Here the task is to pick, out of 8 films with (110) faces that contain chlorine, one whose electron affinity is 3.90 eV, within 0.09 eV. Each candidate is run separately with HSE06@PBE in GPAW. Before these runs, all structures were relaxed with r2SCAN.

For each candidate, the band gap is available from earlier calculations:

| candidate | crystal structure | film | band gap (eV) |
|---|---|---|---|
| SrCl2(110) | fluorite | 22.0 Å | 5.873 |
| CaBrCl(110) | P2/m | 14.2 Å | 5.892 |
| Cs2SnCl6(110) | Fm-3m | 7.3 Å | 4.325 |
| Rb2ICl(110) | P4/mmm | 5.8 Å | 4.645 |
| CsTlICl(110) | P4mm | 13.7 Å | 3.689 |
| LiCl(110) | rock salt | 14.3 Å | 6.404 |
| KCl(110) | rock salt | 6.6 Å | 5.365 |
| Cs2NaInCl6(110) | Fm-3m | 11.1 Å | 4.337 |

To pick the next candidate, it helps that earlier results for films with (110) faces that contain chlorine show the electron affinity mostly falling as the band gap rises: a larger band gap tends to mean a smaller electron affinity. For LiCl(110), the first candidate, the calculation gives 1.31 eV. The value falls short, so the choice falls on Cs2SnCl6(110), which has a smaller band gap of 4.325 eV. It gives 3.85 eV. With that, the search is over, since this crystal meets the target within tolerance.